The search seeks, among 12 crystals of space group P-3m1 that contain platinum, one with a density of 19.930 g/cm³ to within 0.200 g/cm³, calculating each candidate in turn with EAM in LAMMPS. The candidates, with their known mean atomic mass:

\begin{tabular}{lr}
\hline
candidate & mean atomic mass (u) \\
\hline
Fe8Ni3Pt & 68.16 \\
Fe2Co3Pt & 80.59 \\
PdPt & 150.75 \\
Cu5Pt & 85.47 \\
Ni2Pt & 104.16 \\
Co3Pt2 & 113.39 \\
AgPt & 151.48 \\
Fe2Pt & 102.26 \\
FePt5 & 171.87 \\
Pd2Pt & 135.97 \\
Co2Ni9Pt & 70.10 \\
NiPt & 126.89 \\
\hline
\end{tabular}

Earlier results for crystals of space group P-3m1 that contain platinum show that those with a higher mean atomic mass mostly have a higher density, which guides the choice of candidates.

Calculation begins with Co2Ni9Pt, whose density is 10.517 g/cm³. Too low, so the search turns to a higher mean atomic mass, choosing FePt5 (171.87 u), which gives 19.941 g/cm³. It is thus the crystal sought, found after two runs.